Our task is to find, among 12 crystals that contain gallium, a crystal whose Fermi velocity equals 6.654 ×10⁵ m/s within 0.300 ×10⁵ m/s. Calculations with LDA in SIESTA 5.4.2 are carried out for one candidate at a time. The crystal structures used here had previously been relaxed with PBE.

We have at our disposal the mean atomic mass of each candidate, listed in the table below.

| candidate | structure | mean atomic mass (u) |
|---|---|---|
| AlGaAsN | R3m | 46.41 |
| GaCo | CsCl type | 64.33 |
| Zn3Ga | Immm | 66.47 |
| Sc2GaPt | Heusler | 88.68 |
| GaSn | NiAs type | 94.22 |
| NbGaGeC | R3m | 61.82 |
| GaPb | I-4m2 | 138.46 |
| Ti2AlGa | P4/mmm | 48.11 |
| GaNi | CsCl type | 64.21 |
| Ti2AlGa | Pmmm | 48.11 |
| GaSn | I-4m2 | 94.22 |
| GaRu | CsCl type | 85.40 |

Earlier results for crystals that contain gallium show that those with a higher mean atomic mass mostly have a higher Fermi velocity as well. This guides the choice of the next candidate.

The first calculation, for GaSn (I-4m2), yields a Fermi velocity of 10.976 ×10⁵ m/s.

As the result is too high, we proceed to NbGaGeC, whose mean atomic mass of 61.82 u is lower. The calculation gives 6.025 ×10⁵ m/s.

Joining the last two results by a straight line, we expect the target at a mean atomic mass of roughly 65.94 u. Among the candidates left, Zn3Ga (66.47 u) is nearest, and its result is 13.190 ×10⁵ m/s.

Too high a value calls for a lower mean atomic mass. The next candidate is GaNi, at 64.21 u, and it yields 6.610 ×10⁵ m/s.

The value is within the tolerance of the target, and this crystal is the one sought.